For Ca4Sb2O (I4/mmm), which biaxial strain in the (001) plane gives a volume per atom of 25.7 Å³, within 0.1 Å³? Each run is an r2SCAN calculation in VASP. Runs can be made only at -3, -2, -1 and 0 %. Settings in between cannot be run.

At -3 %, the first run gives 24.6 Å³. Because stretching a crystal usually gives it more volume and the current value is too low, the next setting to try is -2 %. This yields 25.0 Å³. A straight line through the last two runs reaches the target at about -0.2 %. The nearest available setting is 0 %. It gives 25.7 Å³. This lies within the tolerance. The search ends.

All runs are collected below. They appear in the order in which they were made.

```
strain (%)  volume per atom (Å³)
-3                          24.6
-2                          25.0
0                           25.7
```